The task for BeTe (zinc blende) is to find the biaxial strain in the (001) plane that brings its minimum direct gap to 3.719 eV, within 0.020 eV, using PBE calculations in GPAW 26.7.0. Relaxation of the structures was done separately, with PBEsol, ahead of these runs. Of all possible settings, only -1.6, -0.8, 0, +0.8 and +1.6 % can be used in a run.

Run 1, at +1.6 %, comes out at 3.585 eV. Since the opening run already used the extreme setting and fell short, the search can only move one way from here. Running 0 % next: 3.832 eV. From the last two runs, a linear estimate gives roughly +0.73 %. The closest setting that can be run is +0.8 %, and it yields 3.707 eV. That is within tolerance, so the search stops here.

The table below collects every run so far, in order of execution.

| strain (%) | minimum direct gap (eV) |
|---|---|
| 1.6 | 3.585 |
| 0 | 3.832 |
| 0.8 | 3.707 |